# Finding the biaxial strain in the (001) plane that gives LiScCoH5 (P4/nmm) a wanted minimum direct gap

We want the minimum direct gap of LiScCoH5 (P4/nmm) to be 0.145 eV, within 0.008 eV, and vary the biaxial strain in the (001) plane to get there. The calculations use PBE in VASP. The calculations are limited to -3, -1.5, 0 and +1.5 %, and no other settings are possible.

A first calculation at 0 % gives 0.197 eV. That is higher than wanted, but from one run the direction is unclear. A run at +1.5 % gives 0.149 eV. With this, the target 0.145 eV is met within the tolerance. The search is complete.